Here we look for a biaxial strain in the (0001) plane that brings the mean nearest-neighbour distance of ZrVWC2 (R3m) to 2.1616 Å. The tolerance is 0.0010 Å. The runs use PET-OMat-S in UPET. The calculations can be done at -1.2, 0, +1.2 and +2.4 %. No other settings are available.

The first run, at +1.2 %, gives 2.1522 Å. The last value was too low. Since stretching a crystal usually moves its atoms apart, the right move is toward +2.4 %. The result there is 2.1616 Å. That falls within the tolerance. We are done after two runs.